We want the pressure at which the lattice parameter a of ZrZnAl2N4 (Pm) comes to 5.235 Å, give or take 0.005 Å, and we are finding it with PBEsol in VASP. Runs are only possible at 0, 3, 6 and 9 GPa.

At 0 GPa, the starting point, the result is 5.300 Å.

So far the result is too high. Since pressure usually shortens the lattice parameters, we moved to 6 GPa next, and that gave 5.249 Å.

Following a straight line through the last two runs, the target should be near 7.6 GPa. At 9 GPa, the nearest setting available, we get 5.226 Å.

We have run out of settings to try. 6 GPa and 9 GPa sit next to each other and their results straddle 5.235 Å, but neither is close enough. The better of the two is 9 GPa, giving 5.226 Å. A linear estimate places the target near 7.8 GPa.